Here is our question. At which biaxial strain in the (001) plane does the mean nearest-neighbour distance of Ba2ZrTiO6 (Fm-3m) reach 2.166 Å, within 0.002 Å? We answer it with rigid-ion Morse calculations in LAMMPS. Only the following settings can be chosen for a run: -2, -1, 0, +1 and +2 %.

At 0 %, the first calculation yields 2.180 Å. The current value is too high. Here the physics helps, since stretching a crystal usually moves its atoms apart. The next setting is therefore -2 %. It gives 2.152 Å. From the last two runs, a linear estimate gives about -1.0 %. The nearest available setting is -1 %. It yields 2.165 Å. The target is reached at -1 %. The calculated value there is 2.165 Å. We used three runs in total.